Using GPAW 26.7.0 with PBEsol, runs for TiSi2O6 (C222) at different values of pressure are made until the lattice parameter b comes within 0.010 Å of 9.216 Å. Runs can be done at 0, 2, 4 and 6 GPa only.

The search starts at 0 GPa, which gives 9.455 Å. Current result is too high, and pressure usually shortens the lattice parameters. That points to 2 GPa, which comes out at 9.380 Å.

A straight line through the last two runs reaches the target near 6.4 GPa. The nearest available setting is 6 GPa, which gives 9.211 Å. Close enough to 9.216 Å. Done after three runs.

Every run mentioned above appears in the table below, in run order.

```json
[
  {"pressure (GPa)": 0, "b (Å)": 9.455},
  {"pressure (GPa)": 2, "b (Å)": 9.380},
  {"pressure (GPa)": 6, "b (Å)": 9.211}
]
```